The pressure at which the change in volume per atom of Mg4ZnCdO6 (P2/m) reaches -7.193 %, within 0.300 %, is determined from PBEsol calculations performed with GPAW. Calculations were restricted to 4, 8, 12 and 16 GPa.

The search is started at 16 GPa, where -8.061 % is obtained.

The value from the first run at an extreme setting was found to be too low, which left settings on one side only. 12 GPa was taken next and gave -6.348 %.

No setting meets the tolerance. The neighbouring settings 12 GPa and 16 GPa give results either side of the target of -7.193 %, but neither lies close enough. The nearer is 12 GPa, with -6.348 %, and a straight line between the two results reaches -7.193 % at about 14.0 GPa.